I want to find which of the 13 crystals that contain tantalum reaches a volume per atom of 10.8 Å³, within 1.0 Å³. To answer this I calculate one candidate at a time with PBE in VASP.

The mean atomic mass of each candidate is known in advance, as listed here.

```
candidate            mean atomic mass (u)
Ta3Br2 (P6/mmm)                     140.5
TiTa2 (Immm)                        136.6
TaBr5 (P4/mmm)                       96.7
Li3Ta (I4/mmm)                       50.4
TaSi2 (cubic Laves)                  79.0
ZrTa2C2 (P-3m1)                      95.4
Tm2Ta (cubic Laves)                 172.9
Ta2PtS4 (P4/mmm)                     97.9
TiTa4 (P6/mmm)                      154.3
Sr3Ta2O (P6/mmm)                    106.8
TaBr3F (Pm-3m)                       87.9
TaAl2N3 (P6/mmm)                     46.2
TiTaAlWC4 (P1)                       61.0
```

My choice follows a trend from earlier results for crystals that contain tantalum: a higher mean atomic mass mostly means a larger volume per atom.

The first calculation, for ZrTa2C2, gives a volume per atom of 13.7 Å³.

That is too high, so the next candidate should have a lower mean atomic mass. I chose TaBr3F, whose mean atomic mass is 87.9 u. It gives 22.0 Å³.

With TaBr3F the result moved away from the target. So mean atomic mass alone does not settle it, and I continue. Since the result is above the target, I picked a crystal with a lower mean atomic mass: TiTaAlWC4, at 61.0 u. It gives 10.4 Å³.

The result meets the target value 10.8 Å³, so this is the crystal I was looking for.